# Screening crystals of space group Im-3m by bulk modulus

The target is a bulk modulus of 71.30 GPa, with a tolerance of 6.00 GPa, among 15 crystals of space group Im-3m. Each candidate is calculated separately with SevenNet-0 in SevenNet. Earlier calculations give the volume per atom for every candidate, listed below.

```
candidate	volume per atom (Å³)
V3Sb7	22.435
Cs4Sn3PbF12	22.510
Ba4Sn3PbO12	15.142
Cs4SnPb3F12	23.219
AgMo7	16.000
Mn3Zn4Cu	13.678
Ta3NbAl12	15.996
Ba4HfSn3O12	14.719
Li4TiNb3	14.861
Na4Ta3NbO12	12.693
Ba3CaTi4O12	12.794
MnAl3Ni4	12.105
Al7Pt3	17.109
Rb3NaMg4F12	13.650
Nb4Co7Ge6	13.458
```

Among crystals of space group Im-3m, a larger volume per atom has mostly gone with a lower bulk modulus in earlier results, so the next candidate is chosen accordingly.

The first candidate is Cs4SnPb3F12, with a bulk modulus of 40.02 GPa. Too low. The next candidate is V3Sb7, whose volume per atom is smaller at 22.435 Å³, and it gives 70.63 GPa. That is within the tolerance, so this crystal is the one being looked for.